Calculations with MACE-MPA-0 in MACE 0.3.16 were performed for one candidate at a time, in order to identify among 11 crystals that contain bismuth one whose volume per atom is 32.0 Å³, within 0.7 Å³. For all candidates, the mean atomic mass is known in advance, as listed below.

| candidate | mean atomic mass (u) |
|---|---|
| GdV2BiO8 (I-4m2) | 49.68 |
| ScBiO3 (cubic perovskite) | 60.39 |
| Bi2TeO6 (Cmce) | 71.28 |
| La2MgBiO6 (R-3) | 60.71 |
| In6BiSb2P3 (Cm) | 102.86 |
| CdBi2O6 (P4_2/mnm) | 69.60 |
| Bi4TeSeO4 (Cmmm) | 110.65 |
| Y4BiSb3 (Pm-3m) | 116.24 |
| Mg2BiSb3O12 (Cmm2) | 45.27 |
| CaBi2O6 (Pmn2_1) | 61.56 |
| CaLiBi (half-Heusler) | 85.33 |

For crystals that contain bismuth, earlier results indicate that the volume per atom is mostly larger where the mean atomic mass is higher. This was taken into account when the candidates were chosen. First, CaLiBi was calculated, yielding a volume per atom of 31.0 Å³. As the value fell short of the target, In6BiSb2P3, whose mean atomic mass is higher at 102.86 u, was calculated next and gave 31.8 Å³. The result matches the target of 32.0 Å³, and the search among the crystals was ended.